Selecting from crystals of two elements by transverse speed of sound

The aim is to find, among 12 crystals of two elements, a crystal whose transverse speed of sound is 2.967 km/s to within 0.100 km/s. Candidates are calculated one after another using LDA in SIESTA 5.4.2. The table below lists the mean nearest-neighbour distance of each candidate, taken from previous calculations.

| candidate | mean nearest-neighbour distance (Å) |
|---|---|
| Ga2Au (antifluorite) | 2.618 |
| VFe3 (Cu3Au type) | 2.446 |
| RuSi (P2_13) | 2.372 |
| WO3 (ReO3 type) | 1.892 |
| Fe3Sn (Cu3Au type) | 2.623 |
| TiO2 (I4_1/amd) | 1.915 |
| RhW (P4/mmm) | 2.713 |
| CdSe (rock salt) | 2.800 |
| GeSn (Pmma) | 2.587 |
| GeSn (rock salt) | 2.852 |
| YN (rock salt) | 2.414 |
| HfRu (CsCl type) | 2.753 |

Among crystals of two elements, a larger mean nearest-neighbour distance has in earlier results mostly gone together with a lower transverse speed of sound. The search makes use of this tendency. The first result, for RhW, is 3.277 km/s. The last value being too high, CdSe follows, with a larger mean nearest-neighbour distance of 2.800 Å. It returns 2.257 km/s. Drawing a straight line through the last two points gives a mean nearest-neighbour distance of approximately 2.739 Å. Among the candidates not yet calculated, HfRu (2.753 Å) is nearest, and it gives 2.735 km/s. The search is concluded without success. On the evidence so far, and following the rule that directed the search, a mean nearest-neighbour distance between 2.713 Å and 2.753 Å would be required. No candidate yet untried lies in that interval. The result nearest to it was 2.735 km/s, obtained for HfRu.